Pressure required for a target product of resistivity and mean free path of Ru (hcp)

Target: a product of resistivity and mean free path of 4.587 ×10⁻¹⁶ Ω m² for Ru (hcp), within 0.005 ×10⁻¹⁶ Ω m², set by pressure. Runs use PBE in VASP. Calculations are available only at 0, 2.5, 5, 7.5 and 10 GPa.

The first run, at 0 GPa, gives 4.662 ×10⁻¹⁶ Ω m². Since the first run, at an extreme setting, came out too high, only the settings on one side remain. Setting 2.5 GPa follows and gives 4.638 ×10⁻¹⁶ Ω m². By a straight line through the last two results, the target lies at about 7.8 GPa. Run at the nearest setting, 7.5 GPa: 4.586 ×10⁻¹⁶ Ω m². The target 4.587 ×10⁻¹⁶ Ω m² is met within the tolerance, which ends the search after three runs.